Screening films that contain calcium by surface energy

The question is which of 16 films that contain calcium comes within 0.03 J/m² of a surface energy of 1.07 J/m². Calculations with PBEsol in VASP 6.6.1 check one candidate at a time. Earlier calculations supply the mean nearest-neighbour distances listed here for all candidates.

```
candidate         crystal structure    film  mean nearest-neighbour distance (Å)
CaBrCl(110)                    P2/m   3.5 Å                               2.6965
CaO(001)                  rock salt  14.3 Å                               2.3550
SrCaSi(001)                    Pnma   9.0 Å                               3.0083
Ca2SbBr(11-20)                P-6m2  10.6 Å                               3.0197
CaZn2SbAs(11-20)               P3m1   8.5 Å                               2.6067
CaBi2(010)                     Cmcm   8.4 Å                               3.2499
CaSb2O6(11-20)                P-31m   7.9 Å                               1.9945
CaLi2GeO4(100)                I-42m   5.1 Å                               1.8591
Ca4Sb2Se(11-20)               P-6m2   7.4 Å                               2.8871
Ca3Au(100)                     Pnma   7.8 Å                               3.0665
CaHfO2F2(11-20)                 R3m   7.4 Å                               2.0681
CaMg2Bi2(11-20)               P-3m1   4.7 Å                               2.9392
CaLi2SiO4(100)                I-42m   7.6 Å                               1.7888
CaSn(010)                      Cmcm  17.2 Å                               3.0783
CaCd(110)                 CsCl type  13.3 Å                               3.2069
Ca2P(10-11)                    R-3m   7.1 Å                               2.7446
```

The choice follows a trend seen in earlier results for films that contain calcium. Those with a larger mean nearest-neighbour distance mostly have a lower surface energy.

1. The first calculation treats CaSb2O6(11-20) and yields 1.41 J/m².
2. The value is too high. Next comes CaZn2SbAs(11-20), with a larger mean nearest-neighbour distance of 2.6067 Å, and it gives 0.58 J/m².
3. From a straight line through the last two points, the target falls at a mean nearest-neighbour distance of about 2.2453 Å. We take CaO(001) (2.3550 Å), the nearest one left, and get 0.72 J/m².
4. The value is too low. Next comes CaHfO2F2(11-20), with a smaller mean nearest-neighbour distance of 2.0681 Å, and it gives 0.81 J/m².

After four runs, no candidate remains in the expected range. Judging by the results and the rule behind the search, the wanted crystal should have a mean nearest-neighbour distance between 1.9945 Å and 2.0681 Å. No untried crystal lies there. The closest result comes from CaHfO2F2(11-20), with 0.81 J/m².